At which strain along [0001] under uniaxial stress does the minimum direct gap of SnC (P6_3mc) come to 0.80 eV, within 0.01 eV? This is answered by PBEsol calculations carried out in GPAW. The settings available for runs are limited to 0, +0.5, +1 and +1.5 %.

A first run is made at 0 %, giving 0.89 eV. The opening run at the outermost setting gave too high a value. The search was accordingly continued on the only side left, with +0.5 %, for which 0.85 eV was obtained. The linear estimate based on the last two runs is +1.12 %. Taking the nearest available setting, +1 %, yields 0.81 eV. With this, 0.80 eV is matched within the tolerance after three runs, and the search is closed.